### Finding a crystal among crystals that contain cadmium that has the wanted mean nearest-neighbour distance

We looked for a crystal with a mean nearest-neighbour distance of 2.821 Å, give or take 0.040 Å, among 8 crystals that contain cadmium. Candidates were calculated one by one with WC in SIESTA. We already have the mean atomic mass for all candidates, as shown here:

| candidate | mean atomic mass (u) |
|---|---|
| K2ZnCdAs2 (P-6m2) | 67.6 |
| Cd2Hg5Se7 (R3m) | 127.2 |
| K4CdBi2 (R-3m) | 98.1 |
| Al2CdS4 (I-4) | 42.1 |
| CdSiO3 (R32) | 37.7 |
| CdHgTeSe (R3m) | 129.9 |
| Mg2Zn5CdO8 (Pm) | 38.5 |
| CdZnS2 (R3m) | 60.5 |

Since earlier results for crystals that contain cadmium show a higher mean atomic mass mostly going with a larger mean nearest-neighbour distance, the search follows that pattern when choosing candidates.

First up is K2ZnCdAs2. Its mean nearest-neighbour distance comes out at 2.869 Å.

The result is above the target, so the next candidate should have a lower mean atomic mass. Al2CdS4, with 42.1 u, comes out at 2.318 Å.

A linear estimate from the last two results points to a mean atomic mass of about 65.4 u. The closest remaining candidate is CdZnS2, at 60.5 u, and it gives 2.386 Å.

We stopped here without finding a suitable crystal. Judging by the data collected and the rule that guided the choices, a mean atomic mass from 60.5 u to 67.6 u is what's needed. None of the candidates not yet computed sits in that window. The best we got was 2.869 Å, for K2ZnCdAs2.